Search over 10 crystals that contain gallium. Target band gap: 3.24 eV within 0.10 eV. Each candidate is a separate r2SCAN calculation in the unnamed code. Structures come from an earlier relaxation with PBEsol.

Candidates and their known mean atomic mass:

```
candidate     structure  mean atomic mass (u)
GaAlN2              R3m                 31.18
GaCl2              Pnna                 46.87
AlGaIn2Sb4         P3m1                101.67
CsSrGa4H4          P2/m                 50.35
AlGaAg2As2I2         C2                 89.51
GaCuO2           Pna2_1                 41.32
ScGa2InO6            Cm                 39.52
ScGa2InN4          P3m1                 44.41
La2Al2GaAs         Imm2                 79.40
Ga3Sb2As         Cmc2_1                 87.94
```

Guide for this search: among crystals that contain gallium, those with a higher mean atomic mass mostly have a smaller band gap. This comes from earlier results.

The search starts with ScGa2InN4, which gives 1.51 eV. The value is too low, so the search moves to a lower mean atomic mass. GaAlN2 has 31.18 u, and its result is 3.20 eV. This is the crystal the search was for. The search ends.